# Selecting from films that contain scandium by density of states near the Fermi level

One at a time, 12 films that contain scandium are calculated with PBE in Quantum ESPRESSO until one has a density of states near the Fermi level of 1.21 states/eV per atom, within 0.05 states/eV per atom.

For each candidate, the mean nearest-neighbour distance is known from earlier calculations:

| candidate | crystal structure | film | mean nearest-neighbour distance (Å) |
|---|---|---|---|
| Sc2Pb(10-10) | P6_3/mmc | 13.3 Å | 3.010 |
| LiScBC2(110) | – | 9 Å, Li at the surface | 1.723 |
| Sc4In2SbN5(10-10) | – | 11 Å, Sb at the surface | 2.242 |
| Sc3PSe2(110) | – | 12 Å, P at the surface | 2.635 |
| LiSc2Pt(110) | Heusler | 4.7 Å | 2.703 |
| Sc2TiN3(001) | – | 14 Å, Ti at the surface | 2.118 |
| Sc4In2AsN5(10-10) | – | 11 Å, As at the surface | 2.237 |
| LaScSi(100) | I4/mmm | 6.5 Å | 2.918 |
| ScAu2(001) | – | 13 Å, Au at the surface | 2.904 |
| ScSe(110) | – | 12 Å, Se at the surface | 2.670 |
| Sc5PN4(001) | I4/m | 7.1 Å | 2.213 |
| ScV2BrN2(11-20) | P-6m2 | 9.4 Å | 2.070 |

For films that contain scandium, earlier results link a larger mean nearest-neighbour distance to a higher density of states near the Fermi level in most cases, which guides the choice of candidate. The search starts with LaScSi(100): 1.57 states/eV per atom. This is more than the target, which points toward a smaller mean nearest-neighbour distance. ScSe(110), with 2.670 Å, gives 0.58 states/eV per atom. Linear estimate from the last two results: a mean nearest-neighbour distance of about 2.828 Å. Next is ScAu2(001), nearest at 2.904 Å, giving 0.66 states/eV per atom. Of all three runs, the one closest to the goal was that of LaScSi(100), at 1.57 states/eV per atom. By the results so far and the guiding rule, the crystal sought should have a mean nearest-neighbour distance between 2.904 Å and 2.918 Å, yet no candidate still untried lies there, and the search ends.